For Al3SbAs2 (I-4m2), we seek the biaxial strain in the (001) plane at which the minimum direct gap equals 1.54 eV within 0.01 eV, using r2SCAN calculations in the unnamed code. For reference, the available settings are -2, -1, 0, +1 and +2 %, and no others.

The first run, at 0 %, gives 1.62 eV. Since the result is too high and the direction is not yet known, the next run is at +2 %. It yields 1.54 eV. With this, the target of 1.54 eV is reached within the tolerance, and no further runs are needed.